Aim of this experiment: find the biaxial strain in the (0001) plane that brings the minimum direct gap of AlSb (wurtzite) to 0.806 eV (tolerance 0.020 eV). Method: PW91, as implemented in GPAW. The crystal structures had been relaxed with PBEsol before these calculations. In this protocol, the allowed settings are fixed to 0, +0.8, +1.6 and +2.4 %. Intermediate settings cannot be run.

The first run, at 0 %, gives 1.048 eV. Because the opening run was made at an extreme setting and already gave a value that is too high, the search can only move in one direction. We continue with +0.8 %, which yields 0.928 eV.

From a linear estimate through the two most recent runs, the target should lie at about +1.61 %. The next run is at +1.6 %, the nearest available setting, and gives 0.801 eV. This lies within the tolerance around the target of 0.806 eV, so the search ends after three runs.